In this example, runs with PBEsol in VASP 6.6.1 are made at different settings of biaxial strain in the (001) plane until the minimum direct gap of Ga2TeS2 (I4_1md) lies within 0.02 eV of 1.90 eV. The admissible settings are -3.6, -2.4, -1.2 and 0 %, and no values between them are computed.

The first run, at 0 %, gives 2.08 eV. An extreme setting was used first, and the value it produced is above the target. Because no setting lies further out, the search proceeds inward to -2.4 %, which gives 1.89 eV. This agrees with the target of 1.90 eV to within the tolerance, which ends the search after two runs. By interpolation, 1.90 eV itself corresponds to about -2.27 %.